The task is to find the thickness of a film with (11-20) faces at which MgZn2CdS4 (R3m) has an electron affinity of 3.21 eV, to within 0.02 eV, using calculations with vdW-DF-cx in SIESTA. The crystal structures used here had been relaxed beforehand with PBEsol. Keep in mind that runs are available only at 3.9, 5.9, 7.8 and 9.8 Å, so the answer has to be one of these values.

As a starting point we take 3.9 Å, and the result is 3.00 eV. Run one took an extreme setting and fell short. Settings on one side are all that is left. Trying 7.8 Å gives 3.38 eV. One of the runs at 3.9 Å and 7.8 Å is above the target and the other below, so we choose 5.9 Å between them. The result is 3.21 eV. Since the value now falls within the tolerance, no further runs are needed, and the search finishes after three runs.